# Search among films that contain selenium for a given ionisation energy

Using r2SCAN in the unnamed plane-wave code, candidates from 11 films that contain selenium are calculated one after another to find an ionisation energy of 6.5 eV, within 0.1 eV. The table below lists the mean nearest-neighbour distance for each candidate, taken from earlier calculations.

| candidate | crystal structure | film | mean nearest-neighbour distance (Å) |
|---|---|---|---|
| Pb7Se2S5(100) | C2/m | 8.2 Å | 2.7408 |
| MgZnSeS(11-20) | P3m1 | 10.1 Å | 2.3750 |
| CdSn4Se5(110) | I4/m | 13.2 Å | 2.7307 |
| Zn3Hg2Se5(100) | Imm2 | 8.2 Å | 2.4479 |
| Ag2SeO4(001) | Fddd | 12.5 Å | 1.8575 |
| SrAlGaSe4(100) | P4/nbm | 3.8 Å | 2.5195 |
| Pb5Te3Se2(11-20) | R-3m | 4.5 Å | 2.9329 |
| ZnHg2SeS2(11-20) | P3m1 | 8.3 Å | 2.4235 |
| Zn4TeSe2S(100) | I-42m | 5.7 Å | 2.4528 |
| Sr5TeSe4(001) | I4/m | 6.3 Å | 3.0992 |
| Zn2SeS(11-20) | P3m1 | 9.7 Å | 2.3335 |

Earlier results for films that contain selenium show that those with a larger mean nearest-neighbour distance mostly have a lower ionisation energy, and this guides the choice. Starting with Zn2SeS(11-20), the calculation gives 6.1 eV. This is too low, so a crystal with a smaller mean nearest-neighbour distance is next: Ag2SeO4(001), with 1.8575 Å. It gives 6.5 eV. Thus the crystal being looked for is found after two runs.